For Tl2CuPb2O6 (I4/mmm), we are looking for the pressure that gives a lattice parameter a of 3.832 Å within 0.004 Å. Each run is a PBE calculation in the unnamed plane-wave code. The available settings are 0, 2.5, 5 and 7.5 GPa, and nothing in between can be run.

Starting from 7.5 GPa, we get 3.747 Å. Our current value is too low, and pressure usually shortens the lattice parameters. That tells us which side to search, so the next setting was 5 GPa, giving 3.773 Å. A straight line through the last two runs reaches the target at about −0.7 GPa. The nearest setting we can use is 0 GPa, which gives 3.831 Å. This is close enough to the target of 3.832 Å, and we stop after three runs.

Here are all the runs so far, in the order they were made.

\begin{tabular}{lr}
\hline
pressure (GPa) & a (Å) \\
\hline
7.5 & 3.747 \\
5 & 3.773 \\
0 & 3.831 \\
\hline
\end{tabular}